The question is at which biaxial strain in its plane the mean nearest-neighbour distance of PtSe2 (single layer) reaches 2.551 Å, within 0.002 Å. It is answered by calculations with PBE in CP2K. At settings other than -2, -1, 0, +1 and +2 %, no runs could be done.

The first run, at 0 %, gives 2.538 Å. It is known that stretching a crystal usually moves its atoms apart. With the current value too low, the search therefore moves to +2 %, where the result is 2.555 Å.

The runs at 0 % and +2 % lie on either side of the target, and +1 % is chosen between them. The calculation gives 2.546 Å. The settings +1 % and +2 % are adjacent, and the target of 2.551 Å lies between their results, but neither result falls within the tolerance. The closer of the two is +2 %, with 2.555 Å. Linear interpolation between them reaches the target at about +1.6 %.